### Search among crystals with the Heusler structure that contain tungsten for a given mean nearest-neighbour distance

Among 9 crystals with the Heusler structure that contain tungsten, a crystal with a mean nearest-neighbour distance of 2.6155 Å, within 0.0080 Å, was sought. Candidates were calculated one after another with PBE in GPAW 26.7.0. The mean atomic mass was already known for every candidate, as listed below.

| candidate | mean atomic mass (u) |
|---|---|
| AlRu2W | 103 |
| V2RuW | 97 |
| Mn2WSn | 103 |
| RuWGe2 | 108 |
| AlFe2W | 81 |
| NbAlW2 | 122 |
| RuWSi2 | 85 |
| AlNi2W | 82 |
| TaWMo2 | 139 |

Since earlier results for crystals with the Heusler structure that contain tungsten had mostly paired a higher mean atomic mass with a larger mean nearest-neighbour distance, this relation was used to pick the next candidate.

Calculation began with AlNi2W, whose mean nearest-neighbour distance came out at 2.5605 Å. Since the value was below the target, the search moved to a higher mean atomic mass with V2RuW, at 97 u, which gave 2.6373 Å. The result exceeded the target, and RuWSi2, whose mean atomic mass was 85 u, was chosen for its lower mean atomic mass. It gave 2.6017 Å. After three runs, the search was closed with no crystal found. The guiding rule and the earlier results placed the mean atomic mass of the wanted crystal between 85 u and 97 u. No candidate left to try lay in this interval. The nearest value obtained was 2.6017 Å, for RuWSi2.